At which pressure does the density of ZnCdSeS (P3m1) reach 5.410 g/cm³, within 0.020 g/cm³? Calculations with PET-OMAD-S in UPET answer this. The available settings are 0, 1, 2 and 4 GPa, and no other values can be run.

We start at 2 GPa. The result is 5.264 g/cm³. The value so far is too low. Since pressure raises the density, the next setting to try is 4 GPa, which gives 5.410 g/cm³. The search is therefore complete after two runs, with the result within the tolerance.